The task: find, among 10 crystals that contain barium, a crystal whose formation energy is −2.35 eV/atom, within 0.06 eV/atom. Each candidate gets its own PBE calculation in CP2K. The next table collects the volume per atom for each candidate, as found in earlier calculations.

| candidate | structure | volume per atom (Å³) |
|---|---|---|
| BaSrO2 | P4/mmm | 20.33 |
| Ba6SiGeO10 | I-42m | 17.95 |
| Ba2TaBiO6 | C2/m | 16.32 |
| BaO | P4/nmm | 22.32 |
| BaCaZr2O6 | Cmmm | 14.62 |
| Ba2NbFeO6 | P4/mmm | 13.97 |
| BaPbSO | R3m | 25.46 |
| Ba2SbI | P3m1 | 53.35 |
| Ba2HfVO6 | P4/mmm | 13.70 |
| Ba2SnPbO6 | P4/mmm | 16.01 |

Among crystals that contain barium, a larger volume per atom mostly goes with a higher formation energy, according to earlier results. This guides our next pick.

First we calculate Ba2SbI, which gives a formation energy of −1.42 eV/atom. That is too high, so we turn to a crystal with a smaller volume per atom: BaPbSO, with 25.46 Å³. It gives −1.52 eV/atom. We need a lower value, so we choose Ba2HfVO6, with a smaller volume per atom of 13.70 Å³. Its result is −3.02 eV/atom. A straight line through the last two results puts the target at a volume per atom of about 18.95 Å³. Of the candidates left, Ba6SiGeO10 comes nearest (17.95 Å³), and it gives −2.65 eV/atom. The last two results, on a straight line, place the target at a volume per atom near 21.40 Å³. BaO lies closest with 22.32 Å³ and gives −2.37 eV/atom. That value matches the target, −2.35 eV/atom, and the search ends after five runs.